At which strain along [11-20] under uniaxial stress does the effective hole mass of CdPbSe2 (P6_3mc) reach 0.78 mₑ, within 0.20 mₑ? This is answered with GLLB-SC calculations in GPAW 26.7.0. Geometry relaxation was done separately, with r2SCAN. Runs are available only at -4.5, -3, -1.5 and 0 %.

The search begins at 0 %, with a result of 1.31 mₑ. Run one sat at the edge of the available settings and came out too high. With one side left to search, -3 % is next. Result: 1.25 mₑ.

The step was in the right direction but too small. At -4.5 %, further along, the result is 0.37 mₑ. Result: no suitable setting. The target, 0.78 mₑ, is bracketed by -4.5 % and -3 %, which are adjacent among the available settings. Neither is within tolerance. The nearest value, 0.37 mₑ, comes from -4.5 %. Interpolating linearly gives about -3.8 %.